**Finding a crystal with a given density among crystals that contain oxygen**

The target is a density of 8.456 g/cm³, within 0.200 g/cm³. The candidates are 13 crystals that contain oxygen. Each is calculated in turn with PBE in VASP.

The following table shows the mean atomic mass for each candidate. These values are known in advance.

```
candidate,structure,mean atomic mass (u)
Hf2WSiO8,P2,58.07
Na2CuGe2O6,P2_1/c,31.89
ZrHf2MoO8,Amm2,56.01
ZrHf2O6,P-3m1,60.47
Mg7CdO8,P2/m,25.66
Al2GaInCu4O8,P2/m,38.79
NaSb3O9,P6/mmm,40.94
ZrHfPb2O6,P4mm,78.01
YTi4Cu3O12,Im-3,33.15
TiTaO4,Cmmm,48.80
MgZnH4Se2O10,P-1,22.87
ZnCdO2,P4/mmm,52.45
BaSrZrHfO6,P4/mmm,59.07
```

Among crystals that contain oxygen, a higher mean atomic mass mostly goes with a higher density. Earlier results show this. We use it to pick the next candidate.

The first calculation is for Al2GaInCu4O8. It yields 5.583 g/cm³. Too low. The next candidate needs a higher mean atomic mass. We take ZrHf2O6, at 60.47 u. The result is 9.149 g/cm³. The linear estimate from the last two results is a mean atomic mass of about 56.26 u. The closest remaining candidate is ZrHf2MoO8, with 56.01 u. Its result is 8.492 g/cm³. This matches the target of 8.456 g/cm³. The crystal sought is found after three runs.